A crystal with a specified density of states near the Fermi level from among crystals that contain phosphorus

The aim was to identify, among 14 crystals that contain phosphorus, a crystal whose density of states near the Fermi level is 0.48 states/eV per atom to within 0.03 states/eV per atom, with each candidate calculated in turn by LDA in FLEUR. The crystal structures used in these calculations had previously been relaxed at the rev-vdW-DF2 level.

For every candidate, the mean atomic mass was available beforehand and is given below.

| candidate | mean atomic mass (u) |
|---|---|
| Cr2PIBr2 (Pmm2) | 70 |
| RuBPN (P-6m2) | 39 |
| NbPF (P-6m2) | 48 |
| RuWP2Br2 (P-6m2) | 84 |
| WMoP2Br2 (P-6m2) | 84 |
| Mn2SbP2 (P6_3/mmc) | 59 |
| Zn4P3 (R-3m) | 51 |
| AlP (P-6m2) | 29 |
| CrPCl (P-6m2) | 39 |
| GaPSe3 (R-3) | 68 |
| Sb4PI (P4mm) | 107 |
| VMoP2I2 (P-6m2) | 77 |
| AlBP2 (C2/m) | 25 |
| AlBPN (P3m1) | 21 |

Earlier results for crystals that contain phosphorus show that those with a higher mean atomic mass mostly have a higher density of states near the Fermi level. This guides the choice among the candidates.

A first calculation for VMoP2I2 gives 1.04 states/eV per atom. As the result is too high, AlP was taken next because of its lower mean atomic mass, 29 u, and it gives 0.18 states/eV per atom. On a linear estimate from the two most recent results, the target corresponds to a mean atomic mass near 46 u. The closest remaining candidate is NbPF, at 48 u. Its result is 0.43 states/eV per atom. A linear estimate from the last two results places the target near a mean atomic mass of 52 u. The closest remaining candidate is Zn4P3, with 51 u. It gives 0.48 states/eV per atom. This crystal is therefore the one that was looked for, and the search ends after four runs.